### Selection among crystals of three elements by effective electron mass

Among 12 crystals of three elements, a crystal is sought whose effective electron mass is 0.47 mₑ ± 0.01 mₑ. Candidates are calculated one by one with PBE in VASP 6.6.1. For each candidate, the band gap is available from earlier calculations. The values are these:

```
candidate,band gap (eV)
ZnSiO3 (R3c),3.4
SnPb3F10 (Pmmm),2.3
Zn3P2O8 (C2/c),3.4
Si5SnC6 (R3),2.4
Ga3AlN4 (Cmmm),0.7
Ga2CdSe4 (I-4),1.3
Ta3Al3N8 (R-3m),1.4
AlGa2As3 (P6_3mc),0.5
YAlO3 (R32),4.1
Rb8Se3S (Pm-3m),1.8
HfSn3O8 (Cmmm),1.6
Na3ICl2 (P-3m1),3.0
```

For crystals of three elements, earlier results indicate that the effective electron mass is mostly larger where the band gap is larger. The search uses this as a guide. Si5SnC6 is calculated first. Its effective electron mass is 0.40 mₑ. The result falls short of the target. The next candidate has a larger band gap: Na3ICl2 (3.0 eV), giving 0.37 mₑ. The result for Na3ICl2 runs counter to the expected trend and moves away from the target, which shows that more than the band gap is involved. Further candidates are calculated. Since the value lies below the target, ZnSiO3 is chosen for its larger band gap of 3.4 eV. It yields 0.30 mₑ. The result for ZnSiO3 moved away from the target, contrary to the rule of thumb, so the band gap does not determine the outcome alone. The search continues. Since the value lies below the target, YAlO3 is chosen for its larger band gap of 4.1 eV. It yields 0.47 mₑ. This crystal is the one sought, and the search ends after four runs.